Calculations with PBE in Quantum ESPRESSO 7.5 serve to establish the strain along [0001] under uniaxial stress at which MgZnSe2 (R-3m) attains a density of 5.14 g/cm³, within 0.01 g/cm³. The available runs are restricted to the settings -2, -1, 0, +1 and +2 %.

The initial run is made at 0 % and gives 5.11 g/cm³. It is known that stretching a crystal usually lowers its density. With the present value too low, the appropriate next setting is -2 %, and it gives 5.17 g/cm³. The last two results, joined by a straight line, reach the target at roughly -1.0 %. At -1 %, the nearest available setting, the result is 5.14 g/cm³. With this result the target of 5.14 g/cm³ is met within the tolerance, and the search ends.